We look among 12 crystals of space group R-3m for one with a mean nearest-neighbour distance of 2.89 Å, within 0.03 Å. Each candidate is calculated separately with PBEsol in VASP 6.6.1.

For each candidate we already have the mean atomic mass, which is shown here.

\begin{tabular}{lr}
\hline
candidate & mean atomic mass (u) \\
\hline
Al2Fe4Co & 48.0 \\
NaAg4Bi2 & 124.6 \\
Zr3NbC4 & 51.8 \\
Mg3Zn4CdO8 & 35.9 \\
Zn6Bi3As & 109.4 \\
Si7C & 26.1 \\
Sc3In2N5 & 43.5 \\
Y2Sc3N5 & 38.3 \\
Sb4C3 & 74.7 \\
RbScS2 & 48.6 \\
Zr2AlRh4Sb & 92.9 \\
KClF2 & 28.1 \\
\hline
\end{tabular}

Among crystals of space group R-3m, a higher mean atomic mass has so far mostly gone with a larger mean nearest-neighbour distance. This guides the choice of the next candidate.

1. The first candidate is Zn6Bi3As, and its mean nearest-neighbour distance comes out as 2.60 Å.
2. As the value falls short of the target, the next candidate is chosen with a higher mean atomic mass. This is NaAg4Bi2 (124.6 u), which yields 2.91 Å.

This is the crystal that meets the target of 2.89 Å, so the search is complete.